We want to know at which pressure the mean nearest-neighbour distance of AlP (zinc blende) comes to 2.333 Å, allowing 0.001 Å either way. LDA calculations in CP2K 2026.2 will tell us. In this exercise, calculations are limited to 0, 1, 2 and 3 GPa.

We start at 1 GPa and get 2.342 Å. We move to 2 GPa, since the value so far is too high and pressure usually brings the atoms closer together. This run gives 2.334 Å. We are within the tolerance now, so the search stops here after two runs.